### A target bulk modulus sought across crystals of two elements

This record addresses the following question: which of 9 crystals of two elements has a bulk modulus of 160 GPa, within 8 GPa? The bulk modulus is calculated for one candidate at a time with SOGGA11 in VASP. Each candidate's mean nearest-neighbour distance has already been calculated. The values are given in the table below.

```
candidate         mean nearest-neighbour distance (Å)
HfN (NiAs type)                                2.2640
TaAs (rock salt)                               2.6523
CoGe2 (fluorite)                               2.4692
CoSi2 (fluorite)                               2.3363
ThBi (CsCl type)                               3.3401
TaP (rock salt)                                2.5567
TaN (rock salt)                                2.1995
ThBi (NiAs type)                               3.2343
HfN (rock salt)                                2.2606
```

The search draws on a tendency seen in earlier results for crystals of two elements, where those with a larger mean nearest-neighbour distance mostly have a lower bulk modulus.

1. The first candidate is ThBi (NiAs type), with a bulk modulus of 70 GPa.
2. Since the result is below target, TaAs is chosen for its smaller mean nearest-neighbour distance of 2.6523 Å. It gives 153 GPa.

This value lies within the tolerance, which identifies the crystal sought. The search stops after two runs.